Among 11 films with (001) faces that contain germanium, which one has a work function of 4.80 eV? The tolerance is 0.03 eV. Candidates are calculated one after another with PBEsol in Quantum ESPRESSO 7.5. Earlier calculations give the mean nearest-neighbour distance for every candidate. The following table lists them.

```
candidate       crystal structure                    film  mean nearest-neighbour distance (Å)
ZrGe(001)               rock salt                  16.2 Å                                 2.67
Ru2SiGe(001)                 P2_1                   4.8 Å                                 2.42
RuGe(001)                   P2_13                   7.2 Å                                 2.46
AlRu2Ge2(001)                   –  7 Å, Ge at the surface                                 2.57
Co2GeSeS2(001)               P2_1                   5.5 Å                                 2.19
TiGe2(001)                   Fddd                   8.7 Å                                 2.61
Ni2SiGe(001)               P2_1/m                  17.0 Å                                 2.29
GeO2(001)                I4_1/amd                   9.1 Å                                 1.89
TiRuGe(001)                P4/nmm                   6.1 Å                                 2.58
ZrGe2(001)                   Cmcm                   9.4 Å                                 2.63
Fe2SiGe(001)                 P2_1                   4.5 Å                                 2.30
```

Earlier results indicate a rule for films with (001) faces that contain germanium. Those with a larger mean nearest-neighbour distance mostly show a smaller work function. The search relies on this rule.

We start with RuGe(001). The calculation gives 4.71 eV. This is too low. A crystal with a smaller mean nearest-neighbour distance is next: Ru2SiGe(001), with 2.42 Å. It gives 4.78 eV. This is the crystal that was looked for. No further candidates need to be checked.